To find which of 13 crystals that contain hafnium reaches a bulk modulus of 125.4 GPa within 10.0 GPa, the candidates are calculated one by one with PBEsol in GPAW. Earlier calculations give the mean nearest-neighbour distance of each candidate, as listed below.

| candidate | mean nearest-neighbour distance (Å) |
|---|---|
| SrHfO3 (cubic perovskite) | 2.2277 |
| BaHfTe3 (Pnma) | 2.9557 |
| HfSnS4 (I-4) | 2.3956 |
| Zr2HfN3 (P-3m1) | 2.2541 |
| SrHf2SnO6 (P4/mmm) | 2.2244 |
| ZrHf3N4 (P-6m2) | 2.2567 |
| HfWC (P3m1) | 2.1734 |
| HfTiPb2O6 (P4mm) | 2.0436 |
| Cs2HfS3 (P2_1/m) | 2.7609 |
| Lu2HfB6 (R-3m) | 2.0648 |
| BaHfS3 (P3m1) | 2.6456 |
| HfTa2Si4Ge2 (C222) | 2.5943 |
| HfTeF2 (P4/mmm) | 2.2340 |

As earlier results for crystals that contain hafnium show, those with a larger mean nearest-neighbour distance tend to have a lower bulk modulus, which serves as a guide in choosing candidates. A first calculation for BaHfTe3 yields 46.9 GPa. With the value too low, Cs2HfS3 follows, having a smaller mean nearest-neighbour distance of 2.7609 Å. It gives 34.3 GPa. Contrary to expectation, the value for Cs2HfS3 moves away from the target. Clearly mean nearest-neighbour distance is not the only factor, and the search continues. To bring the value up, the next candidate is HfSnS4, whose mean nearest-neighbour distance is smaller at 2.3956 Å. The result is 11.5 GPa. Against the rule of thumb, HfSnS4 lands further from the target, which shows that mean nearest-neighbour distance alone does not decide the outcome. The search goes on. Since the value is too low, a crystal with a smaller mean nearest-neighbour distance is chosen next. This is HfTiPb2O6, with 2.0436 Å, and it gives 129.2 GPa. With this result inside the tolerance, the search among crystals ends after four runs.